Dependence of the mean nearest-neighbour distance of SrZnOsO4 (I4mm) on pressure

We sought the pressure at which the mean nearest-neighbour distance of SrZnOsO4 (I4mm) reaches 2.004 Å, within 0.001 Å, using PET-OMat-S calculations in UPET. Calculations are available only at 0, 1.5, 3 and 6 GPa.

The initial run at 0 GPa resulted in 2.012 Å. So far the result is too high. It is known that pressure usually brings the atoms closer together. The search therefore moves to 1.5 GPa. There the value is 2.005 Å. This meets the tolerance. In total, the search required two runs.